This section looks for a crystal among 9 crystals of three elements whose formation energy is −2.886 eV/atom, within 0.090 eV/atom. Candidates are calculated one after another with SevenNet-0 in SevenNet 0.13.0. The table below lists the mean nearest-neighbour distance of each candidate, taken from earlier calculations.

```
candidate  structure  mean nearest-neighbour distance (Å)
LiHF2           R-3m                                 1.38
MgZnO2        Pmn2_1                                 1.99
NaPt4Sb2        R-3m                                 2.74
ZrSi3O8          R3m                                 1.65
Al2FeCo       Pmc2_1                                 2.46
AlCo3Cu4        P3m1                                 2.51
Co3NiIr2        C2/m                                 2.52
MnPdAs         P-62m                                 2.59
Hf2NO           R-3m                                 2.24
```

The choice of candidates follows a pattern seen in earlier results for crystals of three elements: a larger mean nearest-neighbour distance mostly comes with a higher formation energy. A first calculation for MgZnO2 yields a formation energy of −2.071 eV/atom. Since the value is above the target, a candidate with a smaller mean nearest-neighbour distance is chosen: ZrSi3O8, at 1.65 Å. Its result is −2.861 eV/atom. With this result, the search has found its crystal.